## Band gap as a selection criterion within sheets that contain tin

The aim is to find, among 10 sheets that contain tin, a crystal whose band gap is 1.370 eV to within 0.050 eV. The band gap was computed with r2SCAN+D3(BJ) in VASP, one candidate at a time.

The table below gives the mean nearest-neighbour distance for each candidate, as obtained in earlier calculations.

| candidate | form | mean nearest-neighbour distance (Å) |
|---|---|---|
| HfSnSe2S2 | 2 layers | 2.5973 |
| HfSn2Se5S | 2 layers | 2.6503 |
| HfSnTe2S2 | 2 layers | 2.6583 |
| ZnSnTe2 | parallel, Te over Zn | 2.7056 |
| HfSn2S6 | 2 layers | 2.5514 |
| CdSnTeSe | 2 layers | 2.7602 |
| TiSn2Se6 | 2 layers | 2.6324 |
| ZrSnSe2S2 | single layer | 2.5993 |
| ZnSn5O6 | 2 layers | 2.1245 |
| FeSn2C6N6 | single layer | 1.3473 |

Earlier results for sheets that contain tin show that those with a larger mean nearest-neighbour distance mostly have a smaller band gap. We use this to guide the choice of candidates.

For the first candidate, TiSn2Se6, the calculation yields a band gap of 0.279 eV. The result falls short of the target, which points to a crystal with a smaller mean nearest-neighbour distance. For ZnSn5O6, with 2.1245 Å, the value is 1.367 eV. This crystal therefore meets the requirement, and no further candidates need to be calculated.